This section determines the pressure at which Mo (bcc) has a lattice parameter a of 3.074 Å, to within 0.002 Å, using AM05 calculations in VASP. Only a fixed set of settings could be run, namely 0, 5, 10 and 15 GPa.

My first calculation was made at 0 GPa and gave 3.123 Å. The last result was too high, and because pressure usually shortens the lattice parameters, the following run used 10 GPa. It returned 3.089 Å.

According to a linear estimate, the target lies at about 14.4 GPa. The run at 15 GPa, as close to this as the settings allow, gave 3.074 Å. This falls within the tolerance, and the search was complete.